### Screening crystals of four elements for a chosen density

Out of 9 crystals of four elements, we wanted the one whose density is 5.37 g/cm³, give or take 0.10 g/cm³. Each candidate was calculated in turn with LDA, using SIESTA. The table below gives the mean atomic mass of each candidate, which was known in advance.

| candidate | structure | mean atomic mass (u) |
|---|---|---|
| Ba2YTaF12 | C222 | 48.3 |
| Ag4SnSe2S2 | P-42_1m | 85.8 |
| GaTlTeSe | P-3m1 | 120.2 |
| Co2PdRuSi8 | P4/mmm | 45.8 |
| Ta3Ge2Sn3C4 | P3m1 | 91.0 |
| CoPd3Si3Ge | Pm | 66.9 |
| Ca2CuCl2O2 | I4/mmm | 35.2 |
| TaPtSe2S2 | C2/m | 99.7 |
| Na3Ga2In3N6 | P-6 | 45.5 |

Among crystals of four elements, a higher mean atomic mass has mostly gone with a higher density in earlier results. I used that to guide the choice.

The first candidate is Ba2YTaF12, and its density comes out at 5.52 g/cm³.

That is too high, so the next candidate should have a lower mean atomic mass: Co2PdRuSi8, with a mean atomic mass of 45.8 u. It gives 5.59 g/cm³.

Against expectation, the result for Co2PdRuSi8 is further from the target. The mean atomic mass is evidently not the whole story, so the search continues. Since the value is too high, we try Na3Ga2In3N6, whose mean atomic mass is lower at 45.5 u. The result is 5.35 g/cm³.

This is close enough to the target of 5.37 g/cm³, so the search ends here, after three runs.